For BaTiO3 (Amm2), the question is which shear strain between [100] and [001] gives a minimum direct gap of 4.562 eV within 0.007 eV. Each run is a B3PW91 calculation in VASP 6.6.1. Before these calculations, all structures had been relaxed with r2SCAN. Calculations are available only at 0, +1.12, +2.25 and +3.38 %.

At 0 %, the starting point, the result is 4.461 eV.
Because the first run, at the end of the range, gave too low a value, all remaining candidates lie on one side. The next is +1.12 %, with a result of 4.565 eV.
This value is close enough to 4.562 eV, so no further runs are needed. Total: two runs.